# A search for a target band gap of Ca2SiO4 (I4/mmm) by adjusting the biaxial strain in the (110) plane

For Ca2SiO4 (I4/mmm), the biaxial strain in the (110) plane is varied until the band gap reaches 4.826 eV within 0.008 eV, with each run calculated by r2SCAN in VASP. At settings other than -1, 0, +1 and +2 %, no runs could be done.

At +1 %, the first calculation gives 4.840 eV.

This lies above the target. To find out which way to go, a second run is made at +2 %, and it gives 4.801 eV.

Settings +1 % and +2 % are neighbours, and their results bracket 4.826 eV. Since neither result falls within the tolerance, no setting was found. The closest result, 4.840 eV, belongs to +1 %. A linear estimate places the target at about +1.4 %.